The target is a band gap of 4.891 eV for LaAlO3 (cubic perovskite), within 0.020 eV. The setting to vary is share of La replaced by Y. Each run uses HSE06 in VASP. These calculations used fixed structures. They had been relaxed earlier with PBEsol. The settings at which a calculation may be performed are restricted to 0, 25, 50, 75 and 100 %.

The first run is at 25 %. It gives 4.769 eV.

The result falls short of the target. A second run is needed to find the direction. At 50 % the value is 4.623 eV.

The last two runs give a straight line. That line hits the target at roughly 4 %. So the next run is at 0 %. It yields 4.901 eV.

The value is close enough to the target. No further runs are needed.